A crystal with a surface energy of 0.25 J/m², within a tolerance of 0.05 J/m², is sought among 12 films with (11-20) faces. Calculations are performed one crystal at a time, with r2SCAN in the unnamed code. For each candidate, the mean nearest-neighbour distance has been obtained in earlier calculations. These values are listed here.

| candidate | crystal structure | film | mean nearest-neighbour distance (Å) |
|---|---|---|---|
| SnPbSe2(11-20) | R-3m | 4.3 Å | 2.765 |
| ZrZnN2(11-20) | P3m1 | 9.8 Å | 1.971 |
| In2PN(11-20) | P3m1 | 7.8 Å | 2.207 |
| LiCuBrCl(11-20) | P3m1 | 7.8 Å | 2.315 |
| Al4CuPt(11-20) | R-3m | 6.2 Å | 2.459 |
| GaSb(11-20) | wurtzite | 12.8 Å | 2.635 |
| Ga2AsP(11-20) | R3m | 9.8 Å | 2.364 |
| Zn2Cd3Te3S2(11-20) | R3m | 6.4 Å | 2.528 |
| Sc2SeC(11-20) | R3m | 5.7 Å | 2.198 |
| Mg2CdHgTe4(11-20) | P3m1 | 9.2 Å | 2.761 |
| AlGa4As5(11-20) | R3m | 6.0 Å | 2.438 |
| CdSnO3(11-20) | R-3 | 8.2 Å | 2.059 |

The choice of candidates is guided by earlier results for films with (11-20) faces, in which a larger mean nearest-neighbour distance mostly goes with a lower surface energy.

GaSb(11-20) was calculated first and yielded 0.49 J/m². To bring the value down, the search moved to a larger mean nearest-neighbour distance: Mg2CdHgTe4(11-20), with 2.761 Å, gave 0.26 J/m². The target of 0.25 J/m² is thereby met within the tolerance, and this crystal is identified as the one sought.